Calculations with PBEsol in VASP seek the biaxial strain in the (100) plane at which the mean nearest-neighbour distance of LaLuO3 (Pnma) equals 2.2181 Å, within 0.0020 Å. The possible settings are -3.6, -2.4, -1.2 and 0 %. Values between them were not calculated.

The search starts at 0 %. This gives 2.2285 Å. The result so far was too high. Since stretching a crystal usually moves its atoms apart, the next run used -1.2 %. It gave 2.2185 Å. This is close enough to the target. The search took two runs in all.